At which biaxial strain in the (0001) plane does the mean nearest-neighbour distance of Si3Ge2 (R3m) reach 2.3874 Å, within 0.0020 Å? Calculations with PBE in VASP 6.6.1 answer this. Calculations can be done at -2.4, -1.2, 0, +1.2 and +2.4 % and at no other setting.

A first calculation at 0 % yields 2.3976 Å. It is known that stretching a crystal usually moves its atoms apart. With the current value too high, the search continues at −1.2 %, which yields 2.3868 Å. The result lies close enough to 2.3874 Å, so the search stops after two runs.